Calculations with LDA, run in VASP, are used to find the strain along [0001] under uniaxial stress that gives Cd6TeSe5 (R3) a uniaxial stress of -1.174 GPa within 0.100 GPa. Runs may be made at -2, -1, +1 and +2 %. No other settings are possible.

A first run is made at +1 %. It gives 0.629 GPa. As more stretching needs more tensile stress, and the present result is too high, the setting -1 % lies on the appropriate side. Its run gives -0.615 GPa. From a straight line through the last two points, about -1.9 % is expected to meet the target. The nearest setting is -2 %, and it gives -1.218 GPa. The target is reached at -2 %, where the value is -1.218 GPa.